## Finding the strain along [100] under uniaxial stress that gives KLaSn2O6 (P4/mmm) a chosen density

Our task is to find the strain along [100] under uniaxial stress at which KLaSn2O6 (P4/mmm) has a density of 6.382 g/cm³, within 0.009 g/cm³. Calculations with PBEsol, run in VASP 6.6.1, will answer it. Only the settings -2.4, -1.2, 0, +1.2 and +2.4 % are open to calculation, and no values in between can be tried.

At 0 %, the starting point, the result is 6.340 g/cm³. So far the value is too low. Physics gives a clear hint here: stretching a crystal usually lowers its density. Following that hint, we move to −2.4 % and obtain 6.424 g/cm³. A straight line through the last two runs reaches the target at about −1.2 %. The nearest setting available is −1.2 %, which gives 6.382 g/cm³. This result lies within the tolerance, which completes the search.